Among 11 crystals of three elements, the aim was to find one whose density is 2.53 g/cm³, give or take 0.20 g/cm³. Each candidate was calculated in turn with rVV10, using Quantum ESPRESSO. The mean atomic mass of every candidate is already known and is listed below.

```
candidate,structure,mean atomic mass (u)
Al4Ni3Cu,R-3m,43.44
SrZn2As2,P-3m1,73.64
MgCdO2,P4/mmm,42.18
Pb2SeS,P4/nmm,131.36
WMoN2,P3m1,76.95
LiAsBr4,R-3m,66.91
MgHfAs2,I-42d,88.16
Ge2SeS,Pmn2_1,64.07
CaZnCl4,P2/m,41.21
AlBN2,Amm2,16.45
Bi2TeSe2,R-3m,140.70
```

Past results for crystals of three elements show the mean atomic mass and density rising together for the most part, with a higher mean atomic mass generally meaning a higher density. That shaped the order of the search.

I started with MgCdO2, which came out at 5.79 g/cm³. With the result too high, I turned to AlBN2, which has a lower mean atomic mass (16.45 u), and obtained 2.43 g/cm³. So this is the crystal in question, and the search ended after two runs.